The question is at which thickness of a film with (010) faces the mean nearest-neighbour distance of PtSi2SnC2 (Imm2) reaches 1.9829 Å, within 0.0005 Å. It is answered by CHGNet 0.3.0 calculations in the chgnet package. Runs may be carried out at 4.8, 6.5, 8.1 and 9.7 Å, and at no other settings.

A first run at 4.8 Å gives 1.9815 Å. Too low a value was returned by the first run, made at an extreme setting. This left settings on a single side, of which 6.5 Å was taken next. It gave 1.9828 Å. The target of 1.9829 Å is reached within the tolerance. No further settings were tried.